### Finding the share of Sb replaced by Bi that gives Sb2Te3 (single layer) a chosen ionisation energy

The question is this. At what share of Sb replaced by Bi does the ionisation energy of Sb2Te3 (single layer) reach 5.355 eV, within 0.020 eV? We answer it with HSE06@PBE calculations in GPAW. The calculations used structures already relaxed with a different method, PBE. Bear in mind that the runs are limited to 0, 25, 75 and 100 %.

At 0 %, the starting point, the value is 5.157 eV. Starting at an extreme setting gave a value that was too low. Only one direction is now open. The next run uses 25 % and returns 5.169 eV. We have not gone far enough. The next run is at 75 %, a step further on. It returns 5.356 eV. That is close enough to 5.355 eV. The search stops after three runs.